The aim is to identify, among 11 crystals that contain gallium, one whose minimum direct gap equals 1.4 eV within 0.1 eV. Each candidate is calculated separately in SIESTA 5.4.2 using PBEsol. The calculations start from structures that had already been relaxed at the r2SCAN level. The values of the mean atomic mass, known beforehand for all candidates, are given in the table below.

| candidate | structure | mean atomic mass (u) |
|---|---|---|
| Al3GaP4 | Cm | 34.3 |
| GaAl3N4 | Cm | 25.8 |
| YAlGaInO6 | R3 | 39.6 |
| AlGa3Sb4 | Amm2 | 90.4 |
| GaAuS2 | R-3m | 82.7 |
| Al5GaAs6 | P-4m2 | 54.5 |
| Al5GaN6 | P3m1 | 24.1 |
| Al2GaInSb4 | Cm | 90.7 |
| Sc2GaInSe6 | R3 | 74.8 |
| LaLuGa2O6 | I-42m | 54.9 |
| GaIn5P6 | P3m1 | 69.1 |

The search is guided by earlier results for crystals that contain gallium: in these, a higher mean atomic mass is mostly accompanied by a smaller minimum direct gap.

1. The first candidate is Al2GaInSb4, whose minimum direct gap comes out as 0.4 eV.
2. With the value too low, Sc2GaInSe6 is chosen next for its lower mean atomic mass of 74.8 u. The calculation returns 1.0 eV.
3. Linear estimation from the two latest results points to a mean atomic mass near 64.2 u. The remaining candidate closest to this is GaIn5P6 (69.1 u), for which the result is 0.5 eV.
4. With GaIn5P6, the value departs from the target rather than approaching it, so the mean atomic mass cannot be the sole guide. The search is continued. With the value too low, Al5GaAs6 is chosen next for its lower mean atomic mass of 54.5 u. The calculation returns 1.4 eV.

With this result inside the tolerance, the crystal sought has been found after four runs.